## The bulk modulus of crystals that contain barium and the search for a wanted value

Which of 9 crystals that contain barium has a bulk modulus of 31.0 GPa, within 4.0 GPa? Calculations with PET-OMAD-S in UPET 0.3.1 answer this, one candidate at a time. The table below gives the mean nearest-neighbour distance of every candidate, taken from earlier calculations.

| candidate | structure | mean nearest-neighbour distance (Å) |
|---|---|---|
| BaGa2Au3 | P-3m1 | 2.79 |
| Ba2SnO4 | I4/mmm | 2.22 |
| Ba3Mo2O7 | I4/mmm | 2.19 |
| BaHfPt2 | Amm2 | 2.79 |
| BaCl2 | fluorite | 3.14 |
| BaSrNbAlO6 | F-43m | 2.11 |
| BaSrPt2As2 | P-3m1 | 2.77 |
| BaO | NiAs type | 2.72 |
| Ba3Zr2Te3S4 | I4mm | 2.76 |

Earlier results for crystals that contain barium show that those with a larger mean nearest-neighbour distance mostly have a lower bulk modulus. This guides the choice among the candidates.

1. Taking BaGa2Au3 as the first candidate, we obtain a bulk modulus of 69.3 GPa.
2. This is too high, so a crystal with a larger mean nearest-neighbour distance comes next: BaCl2, whose mean nearest-neighbour distance is 3.14 Å. It gives 31.8 GPa.

With this value inside the tolerance, the crystal in question has been found.